## Finding a crystal with the wanted bulk modulus among crystals that contain tin

The question: which of 13 crystals that contain tin has a bulk modulus of 167.2 GPa, within 7.0 GPa? We calculate the bulk modulus with PBEsol in VASP 6.6.1, one candidate at a time. Here is the volume per atom for each candidate, taken from earlier calculations.

| candidate | structure | volume per atom (Å³) |
|---|---|---|
| IrSnO4 | I4_1md | 11.45 |
| Cs2SnBr3Cl3 | Fmm2 | 33.08 |
| HfSnO3 | cubic perovskite | 13.73 |
| Ag2AuSn | P-3m1 | 18.76 |
| Si7SnC8 | F-43m | 10.98 |
| BaSrHfSnO6 | P4_2/mmc | 13.90 |
| KSnP | P6_3mc | 28.84 |
| LaYSn6 | Fm-3m | 25.80 |
| GeSn2Te2S | P3m1 | 26.89 |
| SiSnC2 | P6_3mc | 13.04 |
| Si5GeSn2 | Amm2 | 23.56 |
| Si7Sn | P3m1 | 21.56 |
| Zr3TiNi4Sn4 | P-43m | 18.23 |

Earlier results for crystals that contain tin show that those with a larger volume per atom mostly have a lower bulk modulus. We use this to guide the choice.

The first candidate, Si5GeSn2, comes out at 73.1 GPa. Since the result is below the target, we pick BaSrHfSnO6, with a smaller volume per atom of 13.90 Å³. Result: 165.1 GPa. Close enough to 167.2 GPa. This crystal is the one we were after.